The question is which biaxial strain in the (0001) plane brings the mean nearest-neighbour distance of Ga3InSe2S2 (P3m1) to 2.4345 Å within 0.0010 Å. I calculate this with MACE-MPA-0+D3(BJ) in MACE. I can give results for -2.25, -1.5, -0.75 and 0 % only, since these are the settings at which runs are possible.

I start at 0 %, which gives 2.4545 Å.

The last result was too high. Since stretching a crystal usually moves its atoms apart, the target lies toward -1.5 %, and that run gave 2.4407 Å.

A linear estimate from the last two runs puts the target near -2.17 %, so I run at -2.25 %, the closest available setting. It gives 2.4340 Å.

That is close enough to the target of 2.4345 Å, and the search ends here.

The following table gives every run from the steps above, listed in the order I ran them.

```json
[
  {"strain (%)": 0, "mean nearest-neighbour distance (Å)": 2.4545},
  {"strain (%)": -1.5, "mean nearest-neighbour distance (Å)": 2.4407},
  {"strain (%)": -2.25, "mean nearest-neighbour distance (Å)": 2.4340}
]
```